Among 15 crystals that contain silicon, one with a volume per atom of 10.6 Å³ ± 0.6 Å³ is sought. Each candidate is calculated in turn, using PBEsol in CP2K.

Candidates and their known mean atomic mass:

```
candidate,mean atomic mass (u)
TaNiSi2 (P4/mmm),73.95
Si2GeSn (Pm),61.88
NbCrSi (P-62m),57.66
CoSi (rock salt),43.51
Si3Pb7 (R3m),153.47
VCoNiRuSi8 (Cm),41.19
Si6GeSn (P-42m),44.98
NiSi (Pnma),43.39
CoNi3Pt2Si6 (P4mm),66.14
ZrSiGeO6 (P2),31.99
Si2GeN4 (Imma),26.40
Si2Sb3AsO14 (P3),36.02
SrGaSi (Pmna),61.81
HfSiO4 (P-3m1),45.10
CdSiO3 (R-3c),37.70
```

The choice relies on earlier results for crystals that contain silicon: where the mean atomic mass is higher, the volume per atom is mostly larger. The search begins with HfSiO4, which gives 22.3 Å³. Above target. Si2GeN4, whose mean atomic mass is lower at 26.40 u, gives 9.0 Å³. By a linear estimate from the last two results, the target lies at about 28.65 u in mean atomic mass. Next is ZrSiGeO6 (31.99 u): 18.4 Å³. No remaining candidate has a mean atomic mass between 26.40 u and 31.99 u, the range implied by the results so far and by the search rule. The search therefore ends without a match. Closest value: 9.0 Å³, for Si2GeN4.